Which of 12 films with (110) faces has an ionisation energy of 6.256 eV, within 0.090 eV? We calculate the ionisation energy with PBEsol in GPAW 26.7.0, one candidate at a time. We did not relax the structures with the same method. That step was done with r2SCAN. Here is the band gap of each candidate, as found in earlier calculations.

```
candidate        crystal structure    film  band gap (eV)
TiRuTe(110)           half-Heusler  10.7 Å          0.285
Rb2SiF6(110)                 Fm-3m  12.2 Å          6.660
Li3ICl2(110)                I4/mmm  11.0 Å          4.965
ZnTe(110)              zinc blende   8.7 Å          1.861
BiAsSe(110)                   Pnma   8.7 Å          0.896
LiCl(110)                rock salt   3.6 Å          5.678
LiSi2N3(110)                Cmc2_1   4.6 Å          3.316
InSb(110)              zinc blende  11.5 Å          0.575
NaI(110)                 rock salt  11.3 Å          3.086
CaC2(110)                   I4/mmm   8.1 Å          1.498
MgPb2Te2Se(110)               I4mm   9.4 Å          0.702
GaAs(110)              zinc blende   6.1 Å          0.276
```

We can lean on earlier results for films with (110) faces. In those, crystals with a larger band gap mostly had a higher ionisation energy. The choice follows this trend.

Our first calculation is for LiCl(110). It gives 6.688 eV.

The result is too high. We move to a smaller band gap and take Li3ICl2(110) (4.965 eV). It gives 6.300 eV.

It meets the target within the tolerance. We have found our crystal.